### Adjusting the share of Si replaced by Ge to set the density of Si3SnO8 (Pmmm)

The search concerned Si3SnO8 (Pmmm): at which share of Si replaced by Ge would its density be 6.0 g/cm³, within 0.1 g/cm³? It was carried out with PBE in CP2K 2026.2. No settings other than 0, 33.3, 66.7 and 100 % could be used for the runs.

Starting at 33.3 %, the calculation gave 5.4 g/cm³. The value was too low. Since one run alone did not indicate the direction, a second one followed at 66.7 %, giving 5.7 g/cm³. The change had been in the right direction but too small. A run further on, at 100 %, gave 6.0 g/cm³. With this value inside the tolerance, the search was complete after three runs.

The following table gathers all the runs in the order in which they were made.

| share replaced (%) | density (g/cm³) |
|---|---|
| 33.3 | 5.4 |
| 66.7 | 5.7 |
| 100 | 6.0 |